The aim here is to find the strain along [0001] under uniaxial stress at which the mean nearest-neighbour distance of Al5W (P6_322) reaches 2.7088 Å, to within 0.0020 Å. This was done with calculations using LDA in VASP. It should be said that runs could only be carried out at -0.8, 0, +0.8 and +1.6 %, and no intermediate settings were considered.

I started at 0 %, which gives 2.7215 Å.

It is known that stretching a crystal usually moves its atoms apart. As the result up to this point was too high, this pointed towards -0.8 %, which gave 2.7090 Å. As this falls within the tolerance, no further runs were needed.